## Choosing the strain along [111] under uniaxial stress that gives HfNiSn (half-Heusler) a target density

The aim is to find the strain along [111] under uniaxial stress at which the density of HfNiSn (half-Heusler) reaches 10.67 g/cm³ within 0.01 g/cm³. Each run uses PET-MAD-S 1.6 in UPET. Only the settings -4.5, -3, -1.5 and 0 % are available for calculation.

Starting at 0 %, the result is 10.59 g/cm³. The last result was too low. The relevant physical fact is that stretching a crystal usually lowers its density. Accordingly, -3 % was chosen next. This run gave 10.74 g/cm³. A linear estimate gives about -1.6 %. The nearest setting that can be used is -1.5 %. It gives 10.67 g/cm³. The deviation from 10.67 g/cm³ is within the tolerance. In total, the search took three runs.